For Mg2TiSiO6 (R3), the biaxial strain in the (10-10) plane is sought at which the in-plane stress equals 3.81 GPa, within 0.50 GPa. Calculations with PBE, carried out in VASP, provide the answer. Only the settings -1.6, -0.8, +0.8 and +1.6 % are accessible to calculation.

The initial run is made at +0.8 %. It gives 2.54 GPa. At this stage the result is too low. It is known that more stretching needs more tensile stress, and the search therefore moves to +1.6 %, where the value is 4.93 GPa. Although the target of 3.81 GPa is enclosed by the results for +0.8 % and +1.6 %, two neighbouring settings, both miss the tolerance. The best available setting is therefore +1.6 %, with 4.93 GPa. By linear interpolation, the target would be reached at about +1.23 %.